# Identifying a crystal of specified transverse speed of sound among crystals that contain oxygen

The question addressed is which of 11 crystals that contain oxygen reaches a transverse speed of sound of 3.8 km/s, within 0.1 km/s. The transverse speed of sound is obtained candidate by candidate from PBE calculations in the unnamed code. Earlier calculations provide the volume per atom for every candidate, as given in the following table.

```
candidate         structure  volume per atom (Å³)
GeO2               P4_12_12                  15.8
Ag2ReTcO8               I-4                  14.8
V2Mn2O7                C2/m                  12.6
HgReO3     cubic perovskite                  12.3
NaNbO3                  R-3                  13.3
Si3GeN4O2                P1                  12.7
CrHO2                  Pnma                   8.3
BaNb2O6               P-31m                  15.9
Li2TaAsO6                R3                   9.8
ScAlBi2O6                R3                  13.4
MgCuO3                  R-3                  10.1
```

For crystals that contain oxygen, earlier results indicate that the transverse speed of sound is mostly lower where the volume per atom is larger. This trend is used to choose the next candidate.

CrHO2 is calculated first. Its transverse speed of sound is 4.5 km/s.

Since the result is too high, the search moves to a larger volume per atom. The candidate Li2TaAsO6, whose volume per atom is 9.8 Å³, gives 4.3 km/s.

Drawing a straight line through the two most recent results, one expects the target at a volume per atom of roughly 13.5 Å³. Among those left, ScAlBi2O6 (13.4 Å³) is nearest, and its result is 2.7 km/s.

A linear estimate from the two latest results gives a volume per atom of approximately 10.9 Å³. Of the candidates not yet calculated, MgCuO3 lies nearest at 10.1 Å³, and it yields 3.8 km/s.

It is thus the crystal that was sought, and the search ends here.